**Adjusting thickness of a film with (110) faces to reach a target minimum direct gap in InAs (zinc blende)**

This section reports on a search for the thickness of a film with (110) faces at which InAs (zinc blende) attains a minimum direct gap of 1.443 eV, with a tolerance of 0.050 eV. All runs use LDA in VASP 6.6.1. Prior to these calculations, the crystal structures had been relaxed with PBE. Only the settings 4.4, 6.5, 8.7 and 10.9 Å are open to calculation in the present work.

The initial run was made at 8.7 Å and produced 0.694 eV. To determine the direction of change, given that the value is too low, a second run was made at 6.5 Å. It produced 0.742 eV. The direction of the last step was correct, but its size was not sufficient. Proceeding further to 4.4 Å gave 1.453 eV. The search is therefore complete, having required three runs in total.